# Finding a target band gap within crystals of three elements

We search 10 crystals of three elements for one with a band gap of 0.8 eV to within 0.1 eV. Candidates are calculated one after another using PW91 in ABINIT. All structures used here were relaxed beforehand with r2SCAN. The mean atomic mass of each candidate is already known and is listed below.

| candidate | mean atomic mass (u) |
|---|---|
| Tl3AsSe3 (R3m) | 132 |
| HfZnO3 (R3c) | 58 |
| K2PtBr6 (Fm-3m) | 84 |
| RbBSe3 (P2_1/c) | 67 |
| TiSiO4 (F-43m) | 23 |
| RbAsO2 (Pbcm) | 48 |
| Ge2SnO6 (C2) | 40 |
| SnSiO4 (F-43m) | 35 |
| RbBS3 (P2_1/c) | 38 |
| MgHfO3 (R3c) | 50 |

The choice of the next candidate follows a tendency seen in earlier results for crystals of three elements, where a higher mean atomic mass mostly goes with a smaller band gap.

1. Starting with RbAsO2, we obtain a band gap of 4.0 eV.
2. Since the result is too high, the next candidate should have a higher mean atomic mass. We choose Tl3AsSe3, with 132 u, and obtain 0.8 eV.

With this result, the crystal sought has been found, after two runs in total.